**Search among crystals that contain nitrogen for a target minimum direct gap**

Among 10 crystals that contain nitrogen, a crystal with a minimum direct gap of 3.795 eV, within 0.100 eV, is sought. Calculations with r2SCAN in Quantum ESPRESSO are carried out for one candidate after another. Relaxation of the crystal structures had been carried out with PBEsol in advance. The mean atomic mass of each candidate is already known and is listed below.

| candidate | mean atomic mass (u) |
|---|---|
| ScN (rock salt) | 29.5 |
| Ti2N2O (Cmc2_1) | 27.9 |
| AgNO3 (R-3c) | 34.0 |
| NaNO2 (Imm2) | 17.2 |
| Y4N3F3 (C2) | 45.5 |
| Cu4NF (P-43m) | 47.9 |
| RbAlH8N4 (P4/n) | 12.6 |
| NaNO3 (R-3c) | 17.0 |
| Sc4N3F3 (C2) | 27.9 |
| Sr2TiBr2N2 (I4/mmm) | 58.7 |

The choice was guided by earlier results for crystals that contain nitrogen, in which the minimum direct gap is mostly smaller where the mean atomic mass is higher. The calculation for the first candidate, Sc4N3F3, yields 2.548 eV. The last value lies below the target. Moving to a lower mean atomic mass, RbAlH8N4 (12.6 u) is calculated, and 3.808 eV is obtained. The target 3.795 eV is thereby met, so this crystal was taken as the one looked for.